Finding the strain along [11-20] under uniaxial stress that gives SiSn3O8 (R-3) a target band gap

Our aim is a band gap of 0.819 eV for SiSn3O8 (R-3), within 0.008 eV. The setting to vary is the strain along [11-20] under uniaxial stress, and each run is a PBE calculation in VASP. Runs can be done at 0, +1, +2 and +3 %, but not at any setting in between or beyond.

Our starting point is 0 %, which gives 0.980 eV. The first run used the setting at one end of the range, and its value came out too high. That leaves only settings on one side, so the next run uses +1 %. It gives 0.927 eV. From a straight line through the two latest results, the target should be reached at about +3.0 %. Running at +3 %, the nearest option, gives 0.814 eV. That meets the target of 0.819 eV. The search is complete after three runs.